This section searches for the strain along [1-100] under uniaxial stress that brings the transverse strain of AlGa5As6 (P3m1) to 0.396 %, within 0.040 %. All runs use PBE in GPAW 26.7.0. Our runs are limited to the settings -1.6, -0.8, +0.8 and +1.6 %.

At +1.6 %, our first run yields −0.355 %. So far the result is too low. We know that a crystal that is stretched in one direction usually shrinks across it. This points to −0.8 %, which yields 0.187 %. From a linear estimate based on the last two runs, we expect the target near −1.73 %. We run at −1.6 %, the closest available setting, and obtain 0.380 %. This lies within the tolerance of the target, so the search ends after three runs.

The following table summarises each run of this search in the order it takes place.

```
strain (%),transverse strain (%)
1.6,-0.355
-0.8,0.187
-1.6,0.380
```